## Search over biaxial strain in the (001) plane for a target strain normal to the plane of MnCoNi6 (P4/mmm)

Calculations with PBEsol in VASP 6.6.1 are used to find the biaxial strain in the (001) plane at which the strain normal to the plane of MnCoNi6 (P4/mmm) comes to -0.776 %, within 0.200 %. Runs are possible at -1.6, -0.8, +0.8 and +1.6 % and at no other settings.

A first run was made at +1.6 %, giving -1.790 %. The result so far is too low. Given that a crystal that is stretched in a plane usually gets thinner across it, the appropriate next setting is +0.8 %, and the value obtained with it is -0.884 %. The search was completed after two runs: +0.8 % gives -0.884 %, which meets the target.